For In3SbAsP (Cm), the aim is to locate the strain along [100] under uniaxial stress at which the mean nearest-neighbour distance equals 2.6185 Å within 0.0010 Å. The runs below were done with PBEsol in GPAW 26.7.0. Calculations for this entry are available only at -1.5, 0, +1.5 and +3 %.

The opening run is made at 0 % and comes out at 2.6046 Å. The value so far is too low, and since stretching a crystal usually moves its atoms apart, the next setting to try is +1.5 %, which gives 2.6110 Å.

A linear estimate from the last two results puts the target near +3.3 %, so the next run is at +3 %, the closest setting available, and gives 2.6179 Å. With this the result falls inside the tolerance, so no further runs are needed.